# Going through films that contain magnesium for one with the wanted ionisation energy

This search goes through 11 films that contain magnesium looking for an ionisation energy of 7.288 eV (tolerance 0.100 eV). Each candidate is calculated on its own, using HSE03 in VASP. Before these calculations, all structures had been relaxed with PBEsol. From earlier calculations we already know the band gap for every candidate. Here they are:

```
candidate        crystal structure                    film  band gap (eV)
Mg2BrCl3(11-20)              P-6m2                  10.8 Å           4.00
MgZnHgTe3(100)                Imm2                  11.2 Å           1.80
MgZnO2(110)                 P4/mmm                   6.4 Å           2.54
MgGeN2(100)                 Pna2_1                   8.3 Å           2.29
Mg4CdS5(100)                 I-4m2                   4.0 Å           3.72
Mg3Bi2(11-20)                P-3m1                   4.7 Å           1.26
MgTi2GeO6(0001)                  –  9 Å, Ge at the surface           3.32
YbMg2Sb2(0001)               P-3m1                   7.4 Å           1.87
MgTiO3(0001)                   R-3                  18.5 Å           4.99
SrMgTi2O6(0001)                  –  9 Å, Sr at the surface           3.15
MgTi2SnO6(0001)                  –  9 Å, Sn at the surface           3.77
```

Among films that contain magnesium, a larger band gap mostly goes with a higher ionisation energy in earlier results. We use that to guide the choice.

1. The first run is MgZnO2(110), giving 5.333 eV.
2. That falls short. Trying a larger band gap with Mg2BrCl3(11-20) (4.00 eV) gives 7.330 eV.

So this crystal is the one the search was after. Done after two runs.